Calculations with PBEsol in Quantum ESPRESSO seek the share of Si replaced by Ti at which the volume per atom of SiO2 (P3_121) equals 14.452 Å³, within 0.300 Å³. Calculations are available only at 0, 33.3, 66.7 and 100 %.

A first calculation at 100 % yields 19.650 Å³. A result that is too high at an extreme setting leaves settings on one side only. The search therefore continued with 66.7 %. This run gave 17.550 Å³. The last step went the right way but not far enough. The next run is at 0 %, further on. It gives 12.828 Å³. A straight line through the last two runs reaches the target at about 23 %. The nearest available setting is 33.3 %. It gives 14.659 Å³. This is within the tolerance, and the search ended.

The runs are collected in the table below. They are listed in the order in which they were carried out.

| share replaced (%) | volume per atom (Å³) |
|---|---|
| 100 | 19.650 |
| 66.7 | 17.550 |
| 0 | 12.828 |
| 33.3 | 14.659 |